Goal: find the pressure at which the lattice parameter a of TaN (WC type) reaches 2.893 Å, within 0.002 Å. Calculations with PBEsol in GPAW 26.7.0 answer this. Runs are possible only at 0, 3, 6, 9 and 12 GPa.

A first calculation at 0 GPa yields 2.926 Å. Current result too high, and pressure usually shortens the lattice parameters, so the search moves to 3 GPa. Result: 2.918 Å. Following a straight line through the last two runs, about 12.4 GPa should hit the target. At 12 GPa, the nearest setting available, the result is 2.894 Å. This is within the tolerance, so the search ends.